## Matching a target density of states near the Fermi level within a set of films that contain niobium

Goal: a density of states near the Fermi level of 1.027 states/eV per atom, within 0.030 states/eV per atom. Candidates: 15 films that contain niobium. Method: r2SCAN in VASP 6.6.1, one candidate per run. Each candidate's mean nearest-neighbour distance has been calculated before. The values are listed below.

| candidate | crystal structure | film | mean nearest-neighbour distance (Å) |
|---|---|---|---|
| TiNbAl6(010) | C2/m | 5.7 Å | 2.684 |
| ZrTiNbN3(110) | I4mm | 8.8 Å | 2.122 |
| Nb2CS(11-20) | P6_3/mmc | 6.5 Å | 2.235 |
| TaNbC2(11-20) | P-6m2 | 5.5 Å | 2.078 |
| Ta5NbC3N3(010) | Amm2 | 13.6 Å | 2.069 |
| NbN(10-10) | NiAs type | 10.2 Å | 2.170 |
| NbAlNi2(110) | Heusler | 6.3 Å | 2.494 |
| TiNbGe4(110) | F222 | 4.3 Å | 2.605 |
| NbVC(11-20) | P3m1 | 4.5 Å | 2.018 |
| TiNbO4(100) | I-4m2 | 7.8 Å | 1.890 |
| TaNbN2(11-20) | P-6m2 | 8.8 Å | 2.149 |
| NbW(010) | Cmme | 6.8 Å | 2.741 |
| Nb2Mo3(100) | C2/m | 6.5 Å | 2.623 |
| Nb2PC(11-20) | P6_3/mmc | 4.9 Å | 2.238 |
| Ta2NbIr(110) | Heusler | 4.5 Å | 2.645 |

For films that contain niobium, a larger mean nearest-neighbour distance mostly means a higher density of states near the Fermi level. We use this to choose the next candidate.

We start with NbAlNi2(110). The result is 0.877 states/eV per atom. The result is below the target. Next: a crystal with a larger mean nearest-neighbour distance, namely Ta2NbIr(110) (2.645 Å). Result: 1.035 states/eV per atom. That matches the target. The search stops here.